Au4SnPbP4 (Amm2): density against biaxial strain in the (001) plane

Which biaxial strain in the (001) plane brings the density of Au4SnPbP4 (Amm2) to 10.12 g/cm³, within 0.02 g/cm³? r2SCAN calculations in the unnamed code give the answer. Runs are possible only at -2.25, -1.5, -0.75 and 0 %.

First run at 0 %: 9.83 g/cm³. The value so far is too low. Since stretching a crystal usually lowers its density, the next run uses -1.5 %, which gives 10.05 g/cm³. Drawing a straight line through the last two results puts the target near -1.98 %. The closest available setting is -2.25 %, which gives 10.16 g/cm³. Between the neighbouring settings -2.25 % and -1.5 % the result crosses the target 10.12 g/cm³, yet both miss the tolerance. -2.25 % is the closest, at 10.16 g/cm³, and a straight line between the two results meets the target at roughly -1.98 %.

For reference, here are all runs described above, in the order they were made:

```
strain (%)  density (g/cm³)
0                      9.83
-1.5                  10.05
-2.25                 10.16
```